This section determines the share of B replaced by C that brings the density of Nb3B2 (P4/mbm) to 8.02 g/cm³ within 0.02 g/cm³. The calculations use r2SCAN in VASP. Our calculations admit no settings other than 0, 25, 50, 75 and 100 %.

The search opens with a run at 75 %. It yields 8.21 g/cm³.

Too high a value and only one run leave the direction open. A second calculation at 25 % returns 8.03 g/cm³. Here the result reaches the target of 8.02 g/cm³ within the tolerance, and the search ends.